### Tuning the electron affinity of Al5AsP4 (I-4) by thickness of a film with (100) faces

We searched for the thickness of a film with (100) faces that brings the electron affinity of Al5AsP4 (I-4) to 4.642 eV within 0.004 eV, calculating each setting with PBE in VASP 6.6.1. Calculations are available only at 4.4, 8.8, 13.2 and 17.6 Å, so the answer is limited to these settings.

We started at 13.2 Å, which gives 4.573 eV.

The value is below the target, but a single run gives no direction, so we tried 4.4 Å next and obtained 4.641 eV. The result falls within the tolerance, so no further runs are needed. In total the search took two runs.